The pressure giving BN (P-6m2) a lattice parameter a of 2.4972 Å (within 0.0006 Å) is sought. Each run uses LDA in SIESTA 5.4.2. Runs are available only at 0, 1.5, 3 and 6 GPa.

The first calculation, at 0 GPa, gives 2.5013 Å. The result is too high, and pressure usually shortens the lattice parameters. That points to 3 GPa, which was run next and gives 2.4955 Å. A line through the last two results gives about 2.1 GPa. Nearest setting is 1.5 GPa, result 2.4983 Å. The two neighbouring settings 1.5 GPa and 3 GPa bracket the target of 2.4972 Å, yet both results are outside the tolerance, so the search stops here. Nearest result: 2.4983 Å, for 1.5 GPa. Linear estimate of where the target would be reached: 2.1 GPa.